At which biaxial strain in the (100) plane does the volume per atom of AsOF (Cc) reach 17.22 Å³, within 0.07 Å³? We answer this with PET-OMat-S+D3(BJ) calculations in UPET 0.3.1. Only the settings 0, +1, +2 and +3 % can be used.

At 0 %, the first run gives 16.79 Å³.

So far the value is too low. We know that stretching a crystal usually gives it more volume. The search therefore moves to +2 % and obtains 17.41 Å³.

A straight line through the last two runs reaches the target at about +1.4 %. The nearest available setting is +1 %. It gives 17.08 Å³.

No available setting meets the target. The results for the neighbouring settings +1 % and +2 % bracket 17.22 Å³, but both lie outside the tolerance. +1 % comes closest, at 17.08 Å³. Between the two, a straight line gives about +1.4 %.